Which of 9 crystals of three elements has an elastic constant C12 of 124.9 GPa within 2.0 GPa? The elastic constant C12 is calculated with PBE+D3(BJ) in CP2K, one candidate at a time. The table lists the volume per atom of each candidate from previous calculations.

| candidate | volume per atom (Å³) |
|---|---|
| ZnHgS2 (R3m) | 22.651 |
| Bi2SO2 (I4/mmm) | 17.904 |
| Mg2SeS (R3m) | 24.601 |
| AlIn2As3 (I-4m2) | 26.691 |
| BaAlGe (P-6m2) | 28.231 |
| Al2SeS (P-6m2) | 22.735 |
| LiAlAg2 (Heusler) | 15.005 |
| MgGeO3 (R-3) | 10.092 |
| CsPbF3 (cubic perovskite) | 23.458 |

The choice uses the trend found earlier for crystals of three elements: a larger volume per atom mostly comes with a lower elastic constant C12.

First, AlIn2As3 is calculated, giving 26.2 GPa. The value falls short of the target, so MgGeO3, with a smaller volume per atom of 10.092 Å³, comes next and gives 125.4 GPa. It is thus the crystal sought, identified after two runs.